Which of 15 crystals that contain arsenic has a band gap of 1.2 eV, within 0.1 eV? Candidates were calculated one at a time with HSE06 in PySCF. The structures used here came from an earlier relaxation with r2SCAN.

The candidates, with their mean atomic mass as already known:

```
candidate    structure  mean atomic mass (u)
Cs3As            Fm-3m                118.41
In4SbAsP2         Pmm2                 89.74
Cd2Sn2As3P          C2                 89.75
AlInSbAs           R3m                 84.62
In2AsP           P-4m2                 83.88
AlInAsP           Pmm2                 61.92
Al2AsP          Pmn2_1                 39.96
AlInAsP           P3m1                 61.92
BaAs             P-6m2                106.13
Ga2AsP          Pmn2_1                 61.34
Ga2AsP           P-4m2                 61.34
Ga2In2Sb3As         Pm                101.16
Ga2In2AsP3          Pm                 67.12
AlInAs2           P3m1                 72.91
Ga3AlAs4          Amm2                 66.98
```

Earlier results for crystals that contain arsenic showed that those with a higher mean atomic mass mostly had a smaller band gap. This guided the choice of candidates.

The calculation for AlInAsP (Pmm2), taken first, gave 1.8 eV. Being too high, the result pointed to a higher mean atomic mass. In2AsP (83.88 u) was calculated next and gave 0.6 eV. From the last two results, a linear estimate placed the target near a mean atomic mass of 72.90 u. The candidate closest to this, AlInAs2 with 72.91 u, gave 1.2 eV. Its result matched 1.2 eV within the tolerance, which made it the crystal looked for.